## Which of the films that contain lithium has the wanted density of states near the Fermi level

We look for a density of states near the Fermi level of 0.33 states/eV per atom, within 0.02 states/eV per atom, among 15 films that contain lithium. Each candidate gets its own PBE calculation in SIESTA 5.4.2.

For each candidate, the mean nearest-neighbour distance is known from earlier calculations. The table shows these values.

```
candidate          crystal structure                    film  mean nearest-neighbour distance (Å)
Li2Ag5(100)                     C2/m                   9.6 Å                                2.754
Li2Ag(11-20)                     R3m                   7.4 Å                                2.694
Li2Au3Sn(010)                   C2/m                   8.4 Å                                2.784
LiCuPb(11-20)               P6_3/mmc                   9.3 Å                                2.767
LiTiS2(10-10)                  P-3m1                   8.8 Å                                2.433
Li2CuO2(010)                    Immm                   7.4 Å                                1.937
Li2LuIn(110)                 Heusler                   9.6 Å                                2.923
LiO2(001)                       Pnnm                   3.9 Å                                1.568
Li7Sn2(100)                     Cmmm                   9.7 Å                                2.740
LiNiO2(001)                 I4_1/amd                   8.3 Å                                1.940
LiAg(110)                  CsCl type                   6.7 Å                                2.695
LiNiSO(11-20)                    R3m                   4.6 Å                                1.966
LiAuSn(10-10)               P6_3/mmc                  12.3 Å                                2.833
LiTa6Ga2C3(10-10)                  –  8 Å, Li at the surface                                2.285
KLi2Bi(0001)                       –   8 Å, K at the surface                                2.979
```

Among films that contain lithium, those with a larger mean nearest-neighbour distance mostly have a lower density of states near the Fermi level. We use this trend to choose the next candidate.

1. The first candidate is LiNiSO(11-20). Its density of states near the Fermi level comes out at 0.69 states/eV per atom.
2. Since the result is too high, the next choice is LiAuSn(10-10), with a larger mean nearest-neighbour distance of 2.833 Å. The calculation gives 0.32 states/eV per atom.

Its result meets the target of 0.33 states/eV per atom. This crystal is the answer.